The aim is to find the strain along [100] under uniaxial stress at which Sn8Te2Se3S3 (Pm) has a minimum direct gap of 0.593 eV, to within 0.010 eV. I use PBE in GPAW. The geometries come from an earlier relaxation with rev-vdW-DF2. I can run calculations only at the following settings: -3, -1.5, 0, +1.5 and +3 %.

At +3 %, the result is 0.652 eV. My first run used the setting at one end of the range, and its result came out too high. That leaves only settings on one side, so I ran 0 % next, which gives 0.532 eV. A linear estimate from the two latest runs gives about +1.5 %. The closest setting I can use is +1.5 %. It gives 0.591 eV. The value is close enough to 0.593 eV, so I end the search after three runs.